### Selecting one of the crystals that contain tungsten by its formation energy

Out of 13 crystals that contain tungsten, I want one whose formation energy comes to -0.48 eV/atom within 0.10 eV/atom. The calculations use LDA in VASP 6.6.1, and I do them for one candidate at a time.

The table below lists the mean nearest-neighbour distance of each candidate from earlier calculations.

```
candidate  structure  mean nearest-neighbour distance (Å)
Ca2ZnWO6      P2_1/c                                 2.00
ZrHfV2W2        Pmma                                 2.73
NbWO4          I-4m2                                 1.98
Ta2WN3           P-6                                 2.06
WMoSi4          C2/m                                 2.58
Al5AgWMo      P4/mmm                                 2.70
NbWSe2S2        P3m1                                 2.46
RuW          WC type                                 2.71
WMoSi4          Cmmm                                 2.58
TiV2WO8         Cmmm                                 1.91
Ti3W3C2N4       P3m1                                 2.10
RhIrWMo         Pmmm                                 2.72
W3N2            R-3m                                 2.15
```

Among crystals that contain tungsten, a larger mean nearest-neighbour distance has mostly gone with a higher formation energy in earlier results, so I chose the next candidate on that basis.

Starting with RuW, I obtain a formation energy of 0.09 eV/atom.

Since the result is above the target, I picked a crystal with a smaller mean nearest-neighbour distance: WMoSi4 (C2/m), at 2.58 Å. It gives -0.51 eV/atom.

This crystal meets the criterion, so I stopped after two runs.